Suppose we want the work function of WTe2 (single layer) to be 4.359 eV, give or take 0.010 eV. What biaxial strain in its plane is needed? Calculations with PBEsol, using PySCF, will tell us. We are limited to a fixed set of settings here, namely -1, 0, +1 and +2 %, so no other values can be chosen.

Our first calculation is at 0 %. The result is 4.440 eV. Too high, then. One run alone does not show the direction, so we also run at +1 %, which gives 4.505 eV.

If we draw a straight line through the last two results, it meets the target at roughly −1.2 %. We therefore run at −1 %, the closest available setting, and get 4.361 eV. That is close enough to the target of 4.359 eV, and we can stop.